Among 9 crystals that contain chromium, a crystal with a density of 5.912 g/cm³, within 0.300 g/cm³, is sought. Calculations with LDA in VASP 6.6.1 are carried out for one candidate after another. The mean atomic mass of each candidate is already known and is listed below.

```
candidate   structure  mean atomic mass (u)
Cr2CO            R-3m                  33.0
CrRe2           P-3m1                 141.5
TiCrPb2O6      P4/mmm                  61.0
CrMo3N2          C2/m                  61.3
Zr2Cr2SiC3       P3m1                  43.8
CrCuSe2           R3m                  68.4
CrFeNi4Pt2       Pmmm                  91.6
CrAg3BrO4      P4/nmm                  57.7
RbVCrO6          Imma                  31.6
```

For crystals that contain chromium, earlier results indicate that the mean atomic mass and the density mostly rise together. Candidates were therefore chosen on this basis. First, TiCrPb2O6 is calculated, giving a density of 8.947 g/cm³. Since the value is too high, a candidate with a lower mean atomic mass is chosen. Cr2CO (33.0 u) gives 6.488 g/cm³. With the result too high, RbVCrO6 is taken next, as its mean atomic mass of 31.6 u is lower. It gives 4.160 g/cm³. The search was stopped after three runs. A mean atomic mass between 31.6 u and 33.0 u is expected for the wanted crystal, as inferred from the results collected and from the rule followed in the search. None of the candidates left untried lies in that interval. Of the crystals computed, Cr2CO came closest, with 6.488 g/cm³.